## Which pressure gives RbI (rock salt) the wanted band gap

At which pressure does RbI (rock salt) have a band gap of 5.948 eV, within 0.020 eV? The calculations below, done with G0W0@PBE in ABINIT, answer this. Structure relaxation was done earlier, with PBEsol. Runs are possible only at 0, 1, 2 and 4 GPa.

I started at 2 GPa, which gives 6.189 eV. Since the result is too high and a single run shows no direction, I ran 4 GPa next. It gives 6.276 eV. The last step went the wrong way, so the next run is at 1 GPa, on the other side. It gives 6.085 eV. Drawing a straight line through the last two results puts the target near -1.2 GPa. I ran the nearest setting, 0 GPa, and got 5.958 eV. That is close enough to 5.948 eV, so no further runs are needed.

Below is each run mentioned so far, in the sequence in which it was carried out.

| pressure (GPa) | band gap (eV) |
|---|---|
| 2 | 6.189 |
| 4 | 6.276 |
| 1 | 6.085 |
| 0 | 5.958 |